Calculations with SIESTA at the AM05 level were carried out candidate by candidate to find which of 12 crystals that contain tungsten has a mean nearest-neighbour distance of 2.53 Å within 0.03 Å. The following table lists the mean atomic mass, already known, for each of the candidates.

```
candidate	mean atomic mass (u)
TiW (P4/mmm)	115.9
W4Si5Ge3 (Cm)	91.1
ZrTiW2Si4 (Pm)	77.4
WMoO6 (P4/n)	47.0
WMoN2 (P6_3/mmc)	77.0
WSiGe (I4mm)	94.9
ReWO6 (P4/mmm)	58.3
WSiC2 (P3m1)	59.0
WS2 (P2_1/c)	82.7
WSi2 (Fddd)	80.0
ZrTaW2Si4 (Pm)	94.0
Zr4V4ReW3 (C2/m)	108.9
```

The choice among the candidates is guided by earlier results for crystals that contain tungsten, in which a higher mean atomic mass mostly came with a larger mean nearest-neighbour distance. A first calculation for WS2 gives 2.35 Å. Being too low, this led us to a candidate with a higher mean atomic mass, namely ZrTaW2Si4 (94.0 u), for which the calculation gives 2.53 Å. Since this lies within the tolerance, this crystal is the one that was looked for, and two runs were needed in all.